The task is to find the share of Nb replaced by Ta at which the lattice parameter c of NbVN2 (P3m1) reaches 5.7086 Å, within 0.0020 Å. We answer this with PBEsol calculations in Quantum ESPRESSO. You can pick from 0, 33.3, 66.7 and 100 %, and no other settings are possible for the runs.

At 100 %, our first calculation gives 5.7155 Å.

The first run used the setting at one end of the range, and its result was already too high. That leaves only the settings on one side, so the next run uses 33.3 %, which gives 5.6951 Å.

The linear estimate from the last two runs is about 77 %. At 66.7 %, the nearest available setting, we get 5.7035 Å.

The search ends without a match. The results for 66.7 % and 100 %, which sit next to each other, bracket the target of 5.7086 Å, yet both miss it by more than the tolerance. 66.7 % is closer, at 5.7035 Å, and a linear estimate puts the target at about 81 %.